Among 11 crystals of 5 elements, the one with a band gap of 3.9 eV, within 0.2 eV, was sought by calculating one candidate after another with PBEsol in Quantum ESPRESSO 7.5.

The table below lists the formation energy of each candidate, as known from earlier calculations.

```
candidate       structure  formation energy (eV/atom)
Zn3CdHg2Te3Se3       P31m                      -0.319
ZrHfTiNbSi4            Pm                      -0.852
TiNbVWO8             Pmmm                      -2.541
SrTiSnPbO6           Pmmm                      -2.341
AlGa2BP3N              Pm                      -0.393
SrZrHfPbO6            I-4                      -2.992
HfTiNbGeO8           P222                      -2.758
Li2Ta2SiGeO10          C2                      -2.598
SrMgHfTiO6          F-43m                      -2.988
ScAlGa3InN6            R3                      -0.810
BaCaZrHfO6            I-4                      -3.398
```

For crystals of 5 elements, previous results indicate that the band gap is mostly smaller when the formation energy is higher, and the search made use of this. For AlGa2BP3N, the first candidate, the calculated band gap is 0.0 eV. Being too low, the result leads to SrZrHfPbO6, a candidate with a lower formation energy of -2.992 eV/atom. Its calculation gives 3.4 eV. A straight line through the last two results puts the target at a formation energy of about -3.374 eV/atom. Of the candidates left, BaCaZrHfO6 comes nearest, at -3.398 eV/atom, and it gives 3.9 eV. This is the crystal the search was looking for, so no further candidates were examined.